### Search of films with (11-20) faces for a set value of electron affinity

Which of 12 films with (11-20) faces has an electron affinity of 3.530 eV, within 0.040 eV? To answer this, the electron affinity is calculated for one candidate at a time with HSE03 in VASP. The structures used had previously been relaxed with r2SCAN.

For each candidate, the band gap is already known from previous calculations and is tabulated below.

```
candidate          crystal structure   film  band gap (eV)
Ga5Sb2As2P(11-20)                R3m  8.2 Å            1.3
ZnHgTeSe(11-20)                 P3m1  8.6 Å            1.7
AlGaIn3P5(11-20)                 R3m  8.1 Å            1.9
CdHgSeS(11-20)                   R3m  4.2 Å            2.2
Cd2PCl(11-20)                   P3m1  4.3 Å            2.5
GeC5(11-20)                     P3m1  8.3 Å            1.0
Al3GaInP5(11-20)                 R3m  5.9 Å            1.0
ScGaN2(11-20)                   P3m1  6.7 Å            2.7
Cd2HgTeS2(11-20)                P3m1  4.3 Å            2.5
Ge4SnTe4Se(11-20)                R3m  4.2 Å            1.2
SnPb4Te3S2(11-20)               R-3m  4.4 Å            1.6
SnPb4TeS4(11-20)                 R3m  4.2 Å            1.7
```

Previous work on films with (11-20) faces shows that a larger band gap usually goes with a smaller electron affinity. Within films with (11-20) faces, this serves as a guide when choosing which candidate to calculate.

The first candidate is ZnHgTeSe(11-20), with an electron affinity of 4.158 eV. The value is too high. A crystal with a larger band gap is taken next, CdHgSeS(11-20) (2.2 eV), and gives 3.873 eV. This is too high, so the next candidate has a larger band gap: Cd2PCl(11-20), with 2.5 eV. It gives 3.492 eV. This is the crystal sought, as its value is close enough to 3.530 eV.